I search 12 crystals that contain gallium for a shear modulus of 60.85 GPa, within 3.00 GPa, calculating each candidate in turn with MACE-MPA-0 in MACE.

Earlier calculations provide the mean nearest-neighbour distance for all candidates, as follows.

```
candidate	structure	mean nearest-neighbour distance (Å)
Mg2Al3GaO8	C2/m	1.868
Ga4CoIr3	Im-3m	2.618
ScGaIn4N6	C2/m	2.275
Y3ScGaInN6	Cm	2.258
AlGa3GeSb2Te	Cm	2.554
BaCaAl4Ga4	Cmmm	2.777
AlGaIn2Se6	R3	2.591
AlGaB2O6	R32	1.506
Sr3GaO	Pm-3m	2.779
Y4GaAgHg2	R-3m	3.154
Ga3In5Sb4P4	Pm	2.577
Cr2GaAuO4	C2/m	2.061
```

Earlier results for crystals that contain gallium show that those with a larger mean nearest-neighbour distance mostly have a smaller value of shear modulus. I use this to choose the next candidate.

First I calculate Mg2Al3GaO8 and get 108.44 GPa. That is too high, so I take a crystal with a larger mean nearest-neighbour distance next: AlGa3GeSb2Te, whose mean nearest-neighbour distance is 2.554 Å. It gives 23.64 GPa. Drawing a straight line through the last two points, I expect the target near a mean nearest-neighbour distance of 2.253 Å. I take Y3ScGaInN6, at 2.258 Å the nearest one left, and get 61.05 GPa. That matches the target of 60.85 GPa within the tolerance, and I stop after three runs.